Which of 8 crystals of space group I-42d that contain selenium has a longitudinal speed of sound of 4.51 km/s, to within 0.08 km/s? To answer this, the longitudinal speed of sound is calculated with PBEsol in Quantum ESPRESSO 7.5 for one candidate at a time. The table below lists the volume per atom of each candidate, taken from earlier calculations.

| candidate | volume per atom (Å³) |
|---|---|
| Be2TeSe | 19.34 |
| LiGaSe2 | 23.01 |
| SiSe2 | 25.40 |
| B2SeC | 9.71 |
| GaCuSe2 | 21.41 |
| Al2GeSe | 23.60 |
| TlAgSe2 | 28.41 |
| Mg2TeSe | 29.54 |

For crystals of space group I-42d that contain selenium, earlier results suggest that a larger volume per atom usually accompanies a lower longitudinal speed of sound, and the candidates are chosen with this in mind.

The first candidate is LiGaSe2, for which the longitudinal speed of sound comes out as 3.81 km/s.

This result is too low, so a crystal with a smaller volume per atom is taken next: GaCuSe2, with a volume per atom of 21.41 Å³. It gives 4.48 km/s.

With this value, the crystal meets the target of 4.51 km/s and the search is complete after two runs.